We look for the biaxial strain in its plane at which CdI2 (single layer) has an ionisation energy of 6.351 eV. A deviation of up to 0.009 eV is accepted. The calculations use PBEsol in Quantum ESPRESSO 7.5. Runs can be carried out at -0.8, 0, +0.8 and +1.6 % and at no other settings.

The search starts at -0.8 %. The result is 6.221 eV. The first run was made at a setting at one end of the range, and its value was too low, so only settings on one side remain. The next run therefore uses 0 %, which gives 6.291 eV. Drawing a straight line through the last two results gives about +0.69 % for the target. The nearest setting available is +0.8 %. It yields 6.351 eV. This is within the tolerance of the target. The search stops here.